Using VASP with PBE, we search for the share of Zn replaced by Mg at which the band gap of ZnS (wurtzite) equals 2.682 eV to within 0.070 eV. Keep in mind that runs are possible at 0, 12.5, 50, 87.5 and 100 % and at no other settings.

A first run at 0 % gives a value of 2.078 eV. Since the first run sat at an extreme setting and gave too low a value, only one direction is left to search. The next run used 12.5 %. It gave 2.186 eV. If we draw a straight line through the last two results, it meets the target near 70 %. We therefore run at 87.5 %, the closest available setting, and obtain 3.115 eV. Fitting a straight line to the last two points, we expect the target at roughly 53 %. The closest available choice, 50 %, yields 2.636 eV. The result is within the tolerance of the target value, so no further runs are needed. In total the search took four runs.